Which of 13 crystals of space group I4/mmm has a density of 8.4 g/cm³, within 0.3 g/cm³? I calculate the density with PBE in the unnamed code, one candidate at a time. For every candidate I already know the mean atomic mass, as the following table shows.

\begin{tabular}{lr}
\hline
candidate & mean atomic mass (u) \\
\hline
Ti5Si & 45 \\
Mg3Cd2S5 & 46 \\
NiSi2 & 38 \\
Bi2TeO4 & 87 \\
TaSi5B2 & 43 \\
HfO2 & 70 \\
GaGe2 & 72 \\
Ga2C & 50 \\
Bi2O & 145 \\
ZnPb2N2 & 102 \\
AgAs2 & 86 \\
Ge2As & 73 \\
Rh & 103 \\
\hline
\end{tabular}

Earlier results for crystals of space group I4/mmm show that those with a higher mean atomic mass mostly have a higher density. I use this to guide my choice. For Ge2As, the first crystal I calculate, the result is 6.2 g/cm³. Since the value is too low, I choose a crystal with a higher mean atomic mass, namely ZnPb2N2 at 102 u. Its result is 8.7 g/cm³. With this crystal I have found the one with 8.4 g/cm³, after two runs in all.